## Screening crystals of space group I-42m for a target maximum zone-centre phonon frequency without LO shift

Among 13 crystals of space group I-42m, which reaches a maximum zone-centre phonon frequency without LO shift of 371.08 cm⁻¹ to within 8.00 cm⁻¹? Unnamed-code calculations with r2SCAN, one candidate at a time, will tell. The mean atomic mass of each candidate is already known:

```
candidate   mean atomic mass (u)
Cu2HgGeTe4                   114
Cu2ZnSnS4                     55
SrLi2SnS4                     44
Be2InCuS4                     41
CdCu2SnSe4                    84
Cu2HgSnTe4                   120
CdAg2GeTe4                   114
Cu2HgPbTe4                   131
Li2CdSiTe4                    83
CdAu2GeTe4                   136
Mg2AlCuSe4                    57
Zn2GaAgSe4                    78
KMg2InS4                      41
```

Guide for the choice: in earlier results for crystals of space group I-42m, the maximum zone-centre phonon frequency without LO shift was mostly lower where the mean atomic mass was higher.

The calculation for Zn2GaAgSe4, the first candidate, yields 249.45 cm⁻¹.

Since that is too low, Be2InCuS4, with a lower mean atomic mass of 41 u, is next. Result: 547.13 cm⁻¹.

Linear estimate: mean atomic mass ≈ 63 u. Closest remaining candidate: Mg2AlCuSe4, at 57 u. Result: 349.13 cm⁻¹.

From the last two results, a linear estimate puts the target near a mean atomic mass of 55 u. The next candidate is therefore Cu2ZnSnS4, with 55 u. It gives 348.86 cm⁻¹.

With Cu2ZnSnS4 the result moved the wrong way, which shows that the mean atomic mass does not account for everything. Since that is too low, SrLi2SnS4, with a lower mean atomic mass of 44 u, is next. Result: 365.28 cm⁻¹.

This crystal is the one sought, and the search ends here.